# Strain along [001] under uniaxial stress needed for the target minimum direct gap of Al4Sb2AsP (Cm)

The task is to find the strain along [001] under uniaxial stress giving Al4Sb2AsP (Cm) a minimum direct gap of 1.799 eV, to within 0.004 eV. Runs are done with G0W0@r2SCAN in VASP. The crystal structures were relaxed beforehand with HSE06. Calculations can be run at -3, -1.5, 0, +1.5 and +3 % and at no other settings.

Starting at -1.5 % gives 1.814 eV. Too high. One point gives no direction, so the second run is at 0 %, giving 1.797 eV. The result meets the target of 1.799 eV within tolerance, and the search is complete.